For AlAs (zinc blende), which pressure brings the minimum direct gap to 2.01 eV, give or take 0.01 eV? We find out by running revPBE in PySCF. Before these calculations, the crystal structures were relaxed with a different method, PBEsol. Keep in mind that the runs are limited to 0, 0.5, 1, 1.5 and 2 GPa.

A first run at 2 GPa comes out at 2.22 eV. We started at the edge of the range and landed too high. From here the search can only go one way, so we try 1.5 GPa. This gives 2.17 eV. Drawing a straight line through the last two results, we expect the target at about -0.10 GPa. At 0 GPa, the nearest setting we can use, the result is 2.01 eV. That is within the tolerance, so the search ends here after three runs.